Finding the pressure at which LiTi8O13 (R-3) reaches a target mean nearest-neighbour distance

The task is to tune the pressure for LiTi8O13 (R-3) until its mean nearest-neighbour distance is 1.969 Å, give or take 0.001 Å. Each run is a PBEsol calculation in VASP 6.6.1. The available settings are 0, 2, 4 and 8 GPa. No other values can be run.

First run: 0 GPa. Result: 1.976 Å. So far the value is too high. Physics helps here: pressure usually brings the atoms closer together. The next run therefore uses 4 GPa and gives 1.962 Å. A straight line through the last two runs reaches the target at about 2.0 GPa. The nearest available setting is 2 GPa. It gives 1.969 Å. This meets the target of 1.969 Å. The search took three runs.

For reference, the full list of runs follows. They are in the order they were done.

```
pressure (GPa),mean nearest-neighbour distance (Å)
0,1.976
4,1.962
2,1.969
```